We search for the thickness of a hydrogen-capped film with (110) faces that brings the band gap of SiGe (zinc blende) to 1.35 eV, allowing 0.03 eV, using RPBE in VASP 6.6.1. Structures used here come from earlier relaxations with PBE. We can run the calculation at 6, 7.9, 9.9 and 11.9 Å, but not at any other setting.

Starting from 11.9 Å, the calculation returns 1.10 eV. Run one was made at the edge of the available settings. Its value was too low, which leaves settings on one side only. Setting 9.9 Å comes next and gives 1.19 eV. Right direction, not far enough: we move on to 7.9 Å and obtain 1.34 eV. That meets the target of 1.35 eV within the tolerance. The search ends after three runs.